The question here is the biaxial strain in the (001) plane at which the mean nearest-neighbour distance of KCdSb (P4/nmm) comes to 3.1653 Å, within 0.0020 Å. It is answered by calculations with PBEsol in GPAW 26.7.0. Calculations can be done at 0, +1, +2 and +3 % and at no other setting.

At +1 %, the first run gives 3.1511 Å.

It is known that stretching a crystal usually moves its atoms apart. With the current value too low, the search continues at +3 %, which yields 3.1805 Å.

By a linear estimate from the last two runs, the target lies at about +2.0 %. The next run is at +2 %, the nearest available setting, and gives 3.1658 Å.

This is within the tolerance, and the search ends.